### Searching crystals of space group P-43m for a wanted isotopically pure lattice thermal conductivity at 300 K

The task here is to pick out, from 9 crystals of space group P-43m, one with an isotopically pure lattice thermal conductivity at 300 K of 16.2 W/(m K) to within 3.0 W/(m K). The isotopically pure lattice thermal conductivity at 300 K is calculated one crystal after another, using PET-OMat-S in UPET. For reference, the mean atomic mass of each candidate, known beforehand:

```
candidate  mean atomic mass (u)
Ga3BAs4                    65.0
Cd4TeSe3                  101.8
Mg3ZnTe4                   81.1
Cd3HgTe4                  131.0
Al4SbP3                    40.3
Al3InSb4                   85.4
Si5Ge3                     44.8
B4P3N                      18.8
AlB3P4                     22.9
```

Guide for the choice: in earlier results for crystals of space group P-43m, those with a higher mean atomic mass mostly have a lower isotopically pure lattice thermal conductivity at 300 K. Cd3HgTe4 goes first and comes out at 1.9 W/(m K). The result is below the target, so the next candidate should have a lower mean atomic mass. Al3InSb4 has 85.4 u and comes out at 16.3 W/(m K). With 16.3 W/(m K), Al3InSb4 meets the target. The search took two runs in all.